Finding a wanted mean nearest-neighbour distance among crystals of space group I4mm

The search covers 8 crystals of space group I4mm for a mean nearest-neighbour distance of 2.4168 Å, within 0.0400 Å. Each candidate is run separately with PET-OMAD-S in UPET 0.3.1. The table gives the known mean atomic mass for every candidate.

| candidate | mean atomic mass (u) |
|---|---|
| Mo2TeSO12 | 34 |
| TaWMo | 154 |
| WSiO5 | 42 |
| Pt6SbAs | 171 |
| VMoO5 | 32 |
| GaCuRu | 78 |
| CaIrSi3 | 63 |
| Zr2HfNb2N5 | 62 |

For crystals of space group I4mm, earlier results suggest that the mean nearest-neighbour distance is mostly larger where the mean atomic mass is higher, so the choice follows the mean atomic mass.

Starting with GaCuRu, the calculated mean nearest-neighbour distance is 2.5378 Å.

The result is too high. Next comes CaIrSi3, whose mean atomic mass is lower (63 u). It gives 2.4925 Å.

This is too high. The next candidate should have a lower mean atomic mass. Zr2HfNb2N5, at 62 u, gives 2.2141 Å.

Search closed without a match. The results so far and the search rule place the wanted crystal at a mean atomic mass between 62 u and 63 u, but none of the untried candidates falls in that range. The closest result was that of CaIrSi3, at 2.4925 Å.